**Locating a target in-plane Young's modulus among sheets that contain tin**

Calculations with SevenNet-0 in SevenNet, made for one candidate at a time, are to find which of 11 sheets that contain tin has an in-plane Young's modulus of 76.3 N/m, within 2.0 N/m.

Earlier calculations give the mean nearest-neighbour distance of each candidate, as listed below.

```
candidate   mean nearest-neighbour distance (Å)
SnSe2                                      2.74
SnSeS                                      2.64
SnSb2Te4                                   3.08
SnC                                        2.10
Ge3SnC4                                    1.93
Sc2SnTe4                                   2.98
SnSe                                       2.74
SnBi2Te4                                   3.12
GeSnC2                                     1.95
ZrSnTeSe2S                                 2.67
GeSn3C4                                    2.00
```

The choice of candidates rests on earlier results for sheets that contain tin: in these, a larger mean nearest-neighbour distance usually comes with a lower in-plane Young's modulus.

The first candidate is SnSe, whose in-plane Young's modulus comes out as 32.6 N/m.

This is too low, so a crystal with a smaller mean nearest-neighbour distance comes next: Ge3SnC4, with a mean nearest-neighbour distance of 1.93 Å. It gives 89.0 N/m.

A straight line through the last two results puts the target at a mean nearest-neighbour distance of about 2.11 Å. Among the crystals left, SnC comes nearest, with 2.10 Å, and it gives 75.8 N/m.

The value matches 76.3 N/m within the tolerance, so this is the crystal sought.